To identify which of 13 crystals that contain zirconium reaches a minimum direct gap of 2.557 eV within 0.100 eV, the minimum direct gap is calculated candidate by candidate with LDA as implemented in GPAW 26.7.0. Earlier calculations provide the formation energy for each candidate, as summarized below.

```
candidate    structure  formation energy (eV/atom)
Sr3ZrHf2O9      P4/mmm                      −3.666
ZrGeSn2O8         Cmm2                      −2.430
ZrWO5             I4mm                      −2.863
ZrTiGe2O6       P4/mmm                      −2.309
ZrTiO4           I-4m2                      −3.579
Sr2ZrHfO6         I4/m                      −3.705
ZrHfO4          P2_1/c                      −3.810
ZrSnPb2S2O4       I4/m                      −1.704
ZrTi2Pb3O9        P4mm                      −2.673
ZrGeO3            Amm2                      −2.661
BaCaZr2O6       P4/mmm                      −3.593
ZrHfO4            Cmmm                      −3.811
Zr3Si3N8            R3                      −1.430
```

Earlier results indicate that, within crystals that contain zirconium, the minimum direct gap mostly falls as the formation energy rises: those with a higher formation energy have a smaller minimum direct gap. The search was directed on this basis.

For ZrTi2Pb3O9, the first crystal calculated, the minimum direct gap comes out as 1.821 eV.

The value is too low, and ZrTiO4, having a lower formation energy of −3.579 eV/atom, is therefore examined. It gives 2.567 eV.

This crystal is therefore the one that was sought, and the search was concluded after two runs.